**Tuning the mean nearest-neighbour distance of SiGe (P-6m2) through the strain along [11-20] under uniaxial stress**

The aim is to find the strain along [11-20] under uniaxial stress at which the mean nearest-neighbour distance of SiGe (P-6m2) reaches 2.3769 Å, within 0.0004 Å. Calculations with Tersoff in LAMMPS 22 Jul 2025 are used to answer this. At settings other than -2, -1, 0, +1 and +2 %, no runs could be done.

At -1 %, the first calculation gives 2.3714 Å.
Up to this point the value was too low. It is known that stretching a crystal usually moves its atoms apart, so the search moved to 0 % and obtained 2.3758 Å.
The last step went the right way but not far enough, so the next run is at +1 %, further on. It gives 2.3768 Å.
This meets the target within the tolerance, which ended the search.